Selecting among crystals of two elements by minimum direct gap

Goal: a minimum direct gap of 1.3 eV, within 0.2 eV, among 10 crystals of two elements. Candidates are run singly with LDA in SIESTA. Known mean atomic mass for all candidates is listed below.

```
candidate           mean atomic mass (u)
CO2 (P6_3/mmc)                        15
CaF2 (fluorite)                       26
TiGe (zinc blende)                    60
ZnSb (Pbca)                           94
AlP (zinc blende)                     29
Nb2O5 (Pmmn)                          38
MgO (zinc blende)                     20
HfO2 (CdI2 type)                      70
RuAs2 (Pnnm)                          84
Li2O (Pn-3m)                          10
```

Earlier results for crystals of two elements show that those with a higher mean atomic mass mostly have a smaller minimum direct gap. This guides the choice of the next candidate.

The first candidate is MgO, with a minimum direct gap of 3.6 eV. The result is above target. Next is Nb2O5, with a higher mean atomic mass of 38 u, giving 2.5 eV. A straight-line estimate gives a mean atomic mass of about 58 u. Of the remaining candidates, TiGe at 60 u is nearest. Result: 0.2 eV. The search rule, applied to the data collected, narrows the required mean atomic mass to between 38 u and 60 u. None of the candidates still untested lies inside these limits. TiGe came closest, with 0.2 eV. The search is therefore stopped without a crystal that meets the target of 1.3 eV.